Using PET-MAD-S 1.6 in UPET, we look for the share of Al replaced by Ga that brings the volume per atom of AlP (zinc blende) to 20.464 Å³, within 0.020 Å³. The set of possible runs is fixed: 0, 25, 50, 75 and 100 %.

At 0 %, the first value obtained is 20.524 Å³. With the first run at the end of the available range and its result too high, the search can only move one way. Next is 25 %, which gives 20.456 Å³.

This meets the target of 20.464 Å³ within the tolerance, so no further runs are needed. An interpolation between the runs puts exactly 20.464 Å³ at roughly 22.1 %.